Adjustment of biaxial strain in the (001) plane to reach the required Fermi velocity of YSe (rock salt)

At which biaxial strain in the (001) plane does the Fermi velocity of YSe (rock salt) come to 8.823 ×10⁵ m/s, within 0.030 ×10⁵ m/s? Calculations with r2SCAN in VASP 6.6.1 answer this. The set of permitted settings is -2.4, -1.2, 0, +1.2 and +2.4 %. Runs outside this set are not possible.

Starting at +2.4 %, the calculation gives 8.147 ×10⁵ m/s.

The first run used an end setting of the range and the result was too low. Only settings on one side remain. The next run uses +1.2 %, which gives 8.328 ×10⁵ m/s.

The last two runs, joined by a straight line, give an estimate of about −2.1 %. The next run is at −2.4 %, the nearest setting available, and gives 8.824 ×10⁵ m/s.

This satisfies the tolerance, so no further runs are needed. Total: three runs.